The volume per atom of BaSn2PbO6 (Amm2) is to be brought to 14.34 Å³, within 0.03 Å³, by a suitable choice of biaxial strain in the (001) plane. The calculations use rev-vdW-DF2 in VASP 6.6.1. Runs are possible at -1.6, -0.8, 0, +0.8 and +1.6 %, and not at any setting in between.

At 0 %, the first run yields 14.20 Å³. It is known that stretching a crystal usually gives it more volume. As the value obtained so far is too low, the search moves to +1.6 %, and the result there is 14.51 Å³. The last two results, joined by a straight line, reach the target at about +0.72 %. A run at +0.8 %, the nearest setting, gives 14.35 Å³. Since this falls within the tolerance, the search is complete after three runs.

The following table records each of these runs in sequence, from the first to the last.

| strain (%) | volume per atom (Å³) |
|---|---|
| 0 | 14.20 |
| 1.6 | 14.51 |
| 0.8 | 14.35 |